For Ti4Si3Ge (P2/m), which biaxial strain in the (001) plane brings the density to 4.76 g/cm³, within 0.01 g/cm³? We calculate it with revPBE, using SIESTA 5.4.2. The available runs are at -1.2, 0, +1.2 and +2.4 % only.

Run one, at 0 %: 4.69 g/cm³. So far the result is too low. The physics helps here: stretching a crystal usually lowers its density. Following that, we run −1.2 % and obtain 4.76 g/cm³. That lands within the tolerance around the target 4.76 g/cm³, and we stop.